At what biaxial strain in the (001) plane does the density of Al2Ni (C2/m) equal 4.694 g/cm³ to within 0.007 g/cm³? This is determined by PET-OMat-S calculations in UPET. Only the settings -2.25, -1.5, -0.75 and 0 % can be computed.

A first calculation at -1.5 % returns 4.707 g/cm³.
Present result: too high. Relevant relation: stretching a crystal usually lowers its density. Next setting: -0.75 %. Result at -0.75 %: 4.671 g/cm³.
Between the neighbouring settings -1.5 % and -0.75 % the result passes 4.694 g/cm³, yet both results lie outside the tolerance. The best available setting is -1.5 %, giving 4.707 g/cm³. A linear estimate puts the target at roughly -1.23 %.